Which of 11 films that contain iron has a net spin moment per atom of 1.63 μB, within 0.07 μB? To find out, we calculate the net spin moment per atom with r2SCAN in VASP, one candidate at a time. The structures themselves come from an earlier relaxation with PBEsol, not from the method used for the properties. The following table gives, for each candidate, the density of states near the Fermi level found in earlier calculations.

| candidate | crystal structure | film | DOS within 0.2 eV of the Fermi level (states/eV per atom) |
|---|---|---|---|
| MnFeNiPd(110) | P4mm | 5.7 Å | 0.578 |
| BaFe2AsP(100) | I4mm | 3.8 Å | 0.373 |
| FeCoNi2(110) | Pmmm | 4.0 Å | 0.813 |
| FeBi2(101) | I4/mcm | 6.5 Å | 0.531 |
| Fe3Co(010) | Immm | 5.9 Å | 0.641 |
| AlFe2B2(100) | Cmmm | 7.2 Å | 0.494 |
| RbFeS2(001) | C2/c | 7.2 Å | 0.355 |
| Fe2Co(001) | Fmmm | 5.9 Å | 0.646 |
| FeSn2(101) | I4/mcm | 8.1 Å | 0.551 |
| Fe5Ge3Sn2(10-10) | – | 7 Å, Sn at the surface | 0.658 |
| MnFeNi2(001) | – | 8 Å, Mn at the surface | 0.619 |

A useful guide here comes from earlier results for films that contain iron. In these, a higher density of states near the Fermi level is mostly found together with a larger net spin moment per atom, and we chose candidates accordingly.

The calculation for AlFe2B2(100), the first candidate, gives 0.68 μB.

We need to bring the value up, so the next crystal should have a higher density of states near the Fermi level. We pick Fe5Ge3Sn2(10-10) (0.658 states/eV per atom) and get 1.06 μB.

That is too low. The next candidate should have a higher density of states near the Fermi level, so we choose FeCoNi2(110), with 0.813 states/eV per atom, and obtain 1.58 μB.

This crystal fulfils the target of 1.63 μB. It is the one we were looking for, found after three runs.